I searched 13 crystals of space group I-42d for a band gap of 0.725 eV, allowing 0.100 eV. The calculations were made with PBEsol in GPAW 26.7.0, one candidate after another. For each candidate, the formation energy has been calculated previously and is given in the following table.

| candidate | formation energy (eV/atom) |
|---|---|
| ZnCl2 | −1.186 |
| ZnGeP2 | −0.214 |
| GaAuS2 | −0.377 |
| GePbP2 | 0.110 |
| CuAsSe2 | 0.041 |
| Be2SeS | −0.951 |
| SiPbAs2 | 0.055 |
| CaGeN2 | −0.744 |
| AlAgSe2 | −0.567 |
| WSiC2 | 0.457 |
| Cd2SeS | −0.601 |
| TlCuSe2 | −0.215 |
| Ga2GeSe | −0.269 |

The search was guided by a trend seen in earlier results for crystals of space group I-42d, namely that a higher formation energy mostly comes with a smaller band gap.

For TlCuSe2, the first candidate, the result was 0.000 eV. Since this falls short of the target, I turned to a crystal with a lower formation energy, namely GaAuS2 (−0.377 eV/atom), and obtained 0.000 eV. This value is too low. A lower formation energy was called for, so I chose Cd2SeS, at −0.601 eV/atom, which gave 0.715 eV. This is the crystal sought. The search took three runs in total.